This page records a search among 11 crystals that contain aluminium for a Young's modulus of 384.0 GPa (tolerance 10.0 GPa). Each candidate was calculated individually with PET-OMAD-S as implemented in UPET.

The table below gives, for each candidate, the formation energy obtained in earlier calculations.

\begin{tabular}{lr}
\hline
candidate & formation energy (eV/atom) \\
\hline
AlInHgSe4 (I-4) & -0.551 \\
AlIn2Sb3 (P3m1) & -0.077 \\
TiAlAgIr (F-43m) & -0.517 \\
Sc7AlN8 (Cmmm) & -1.971 \\
Al3InSb2As2 (P-4m2) & -0.201 \\
AlIn3As4 (P-43m) & -0.247 \\
Al2InP3 (Imm2) & -0.443 \\
Al5Tl2 (C2/m) & 0.147 \\
Sc4AlInN6 (C2/m) & -1.524 \\
Ti5NbAl2C4 (P3m1) & -0.814 \\
Al4Ga5InSb10 (Pm) & -0.111 \\
\hline
\end{tabular}

Among crystals that contain aluminium, a higher formation energy has in earlier results mostly gone together with a lower Young's modulus, and the search makes use of this. A first calculation on Al2InP3 yields 94.5 GPa. The next candidate is Sc7AlN8, selected for its lower formation energy of -1.971 eV/atom, since the previous value was too low. Its result is 380.1 GPa. The result falls within the tolerance, so this crystal is the one that was looked for, and the search ends after two runs.